To find the strain along [010] under uniaxial stress that brings the volume per atom of SnSeS (Cc) to 30.88 Å³ within 0.03 Å³, runs with r2SCAN in VASP 6.6.1 are made at several settings. Runs could be performed at -1.6, -0.8, 0, +0.8 and +1.6 % and at no other settings.

Starting at 0 %, the value obtained is 30.72 Å³. Here the value was too low, and stretching a crystal usually gives it more volume. The next setting chosen on that basis was +1.6 %, giving 30.99 Å³. On a straight line through the two latest results, the target falls at about +0.95 %, and the run at +0.8 %, the nearest available setting, gives 30.86 Å³. That result is within the tolerance, and no further runs were needed.